At which biaxial strain in the (001) plane does the volume per atom of Ti3VSi8 (C222) come to 13.4 Å³, within 0.1 Å³? Calculations with PBEsol in VASP answer this. The settings that can be run are -2, -1, 0, +1 and +2 %, and nothing in between.

A first calculation at -2 % yields 13.0 Å³.

So far the result is too low, and it is known that stretching a crystal usually gives it more volume. The search therefore continues with 0 % and obtains 13.4 Å³.

Since this is within the tolerance, no further runs are needed. In total the search took two runs.